Searching crystals of space group P4/mmm for a given band gap

The band gap is to be 0.746 eV, within 0.100 eV, for one of 9 crystals of space group P4/mmm. Candidates are calculated singly with HSEsol, using VASP. The geometries used here come from relaxations with LDA.

Each candidate's mean atomic mass is already available and is listed here.

\begin{tabular}{lr}
\hline
candidate & mean atomic mass (u) \\
\hline
Ba2ZrHfO6 & 64 \\
Ba2ScTaO6 & 60 \\
RbNaPb2Br6 & 100 \\
CsHg4As3 & 145 \\
Ba2TiSnO6 & 54 \\
Sr2TiSnO6 & 44 \\
Ca2TiSnO6 & 34 \\
Pb2TeSe & 155 \\
Ba2TaBiO6 & 76 \\
\hline
\end{tabular}

Earlier results suggest that, for crystals of space group P4/mmm, a higher mean atomic mass usually comes with a smaller band gap, so we choose accordingly.

First, Ba2TiSnO6: 3.272 eV. Too high. We therefore take RbNaPb2Br6, whose mean atomic mass is higher (100 u), and obtain 1.728 eV. Too high, so CsHg4As3 is tried next, with its higher mean atomic mass of 145 u. Result: 0.000 eV. Result: no crystal found. On the evidence so far and the rule behind the search, the mean atomic mass of the crystal sought is expected to lie between 100 u and 145 u. The remaining candidates all fall outside this range. For reference, the closest value was 0.000 eV, obtained for CsHg4As3.